This section searches 10 crystals that contain magnesium for one with a minimum direct gap of 0.86 eV to within 0.10 eV, calculating the minimum direct gap of each candidate in turn with PBEsol in VASP 6.6.1. The calculations used structures previously relaxed with PBE.

The mean atomic mass of each candidate is already known:

| candidate | structure | mean atomic mass (u) |
|---|---|---|
| MgCO3 | Pnma | 17 |
| Sr2MgMoO6 | Fm-3m | 39 |
| NaMgAs | P4/nmm | 41 |
| Mg2SiSnN4 | I-4 | 31 |
| Mg2GeSnO6 | R3 | 34 |
| Mg3ZnO4 | R-3m | 25 |
| MgZnCdO3 | P3m1 | 42 |
| CaMgF4 | Cmmm | 23 |
| Mg4As2O9 | P-3 | 26 |
| MgZnCdTe3 | P3m1 | 97 |

For crystals that contain magnesium, earlier results indicate that the minimum direct gap is mostly smaller when the mean atomic mass is higher. This is used to select candidates. The first candidate is Sr2MgMoO6. Its minimum direct gap comes out as 2.08 eV. The value is above the target. The next candidate, MgZnCdO3, has a higher mean atomic mass (42 u) and gives 0.44 eV. The value is below the target. The next candidate, NaMgAs, has a lower mean atomic mass (41 u) and gives 0.90 eV. This crystal satisfies the tolerance for the target value 0.86 eV, which ends the search after three runs.